The aim was to identify the biaxial strain in the (001) plane at which Sr2TiNbO6 (I4/m) has a density of 5.199 g/cm³, within 0.020 g/cm³. To this end, MACE-MPA-0 calculations were carried out with MACE. The search is limited to the values -3, -1.5, 0, +1.5 and +3 %, at which calculations can be performed.

A first run at 0 % gave 5.300 g/cm³. The value obtained so far was too high. Since stretching a crystal usually lowers its density, the search moved to +1.5 %, which gave 5.196 g/cm³. Agreement within the tolerance was thereby reached after two runs, and the search was ended. Exactly 5.199 g/cm³ would be reached at approximately +1.46 %, as estimated by interpolation between the runs.